The question is which of 12 crystals of space group Cc has a transverse speed of sound of 2.2 km/s, within 0.1 km/s. The transverse speed of sound is calculated for one candidate at a time with PET-OMAD-S in UPET. The table below gives the known mean atomic mass of every candidate.

| candidate | mean atomic mass (u) |
|---|---|
| Ga2S3 | 47.1 |
| HfSiGeN4 | 47.9 |
| ZnCd3HgSe5 | 99.8 |
| ZnSnSbP | 84.2 |
| Al2S3 | 30.0 |
| GaCuTeSe | 85.0 |
| NbVO5 | 32.0 |
| MgZn3Se4 | 67.0 |
| TiAl2WSn2 | 87.2 |
| In2S3 | 65.2 |
| Sr2Hf2Pb2Bi | 165.1 |
| Cu2HgPbSeS3 | 88.8 |

Earlier results show a trend for crystals of space group Cc: those with a higher mean atomic mass mostly have a lower transverse speed of sound. Candidates are chosen with this in mind. The search starts with HfSiGeN4, for which the calculation gives 3.3 km/s. Because the result lies above the target, the choice falls on a crystal with a higher mean atomic mass, namely ZnCd3HgSe5 (99.8 u). The calculated value is 1.7 km/s. On a linear estimate from the last two results, the target corresponds to a mean atomic mass of about 83.6 u. The nearest remaining candidate is ZnSnSbP, with 84.2 u. It gives 2.3 km/s. With this result inside the tolerance, the search identifies this crystal as the one sought.